Sought: a crystal among 8 crystals that contain lead whose effective hole mass is 0.6 mₑ, within 0.1 mₑ. The effective hole mass is obtained with PBE+D3(BJ) in GPAW 26.7.0, for one candidate at a time.

For each candidate, the band gap had already been calculated. These values are collected in the table below.

```
candidate         band gap (eV)
MgPbSeS (P-6m2)             1.0
ZrPbI2O2 (P4mm)             1.0
Ba2SnPbF8 (P4mm)            3.4
Sr2SnPbF8 (P4mm)            3.4
Mg2PbIBr5 (Pm)              2.7
HgPb2I6 (P3m1)              1.3
ZnPbI4 (P3m1)               1.4
Ca2SnPbF8 (P4mm)            3.3
```

A trend known from earlier results for crystals that contain lead was used: a larger band gap mostly goes with a larger effective hole mass. The calculation for the first candidate, Ba2SnPbF8, yields 2.0 mₑ. A crystal with a smaller band gap is required, as the last value is too high. HgPb2I6, whose band gap is 1.3 eV, yields 1.0 mₑ. The last value lies above the target. Moving to a smaller band gap, MgPbSeS (1.0 eV) is calculated, and 0.6 mₑ is obtained. The target of 0.6 mₑ is matched within the tolerance by this crystal, and the search was closed after three runs.